Selecting from crystals that contain iridium by density

Problem: which of the 12 crystals that contain iridium has a density of 8.270 g/cm³, to within 0.200 g/cm³? The density is calculated with HSE06 in the unnamed plane-wave code, one candidate at a time.

The candidates are listed below with their mean atomic mass, which is known beforehand.

```
candidate    structure  mean atomic mass (u)
RhIrMo6          P-4m2                   109
Al2CuIr        Heusler                    77
InIrO4          I4_1md                    62
Al3Ir2           P-3m1                    93
TaIr5             C2/m                   190
AlNiCuIr          Pmmm                    85
In3Ir2           P-3m1                   146
Zr3Al3PdIr2      P-62m                    94
IrO2            rutile                    75
IrMo3            Pm-3n                   120
AlIrO4          I4_1md                    47
GaIrO4          I4_1md                    54
```

Earlier results for crystals that contain iridium show that those with a higher mean atomic mass mostly have a higher density. This guides the choice.

The calculation for TaIr5, taken first, gives 21.780 g/cm³. Too high. We therefore take GaIrO4, whose mean atomic mass is lower (54 u), and obtain 8.857 g/cm³. A linear estimate from the last two results gives a mean atomic mass of roughly 48 u. The closest remaining candidate is AlIrO4, at 47 u, which gives 8.141 g/cm³. This crystal therefore meets the requirement, which ends the search.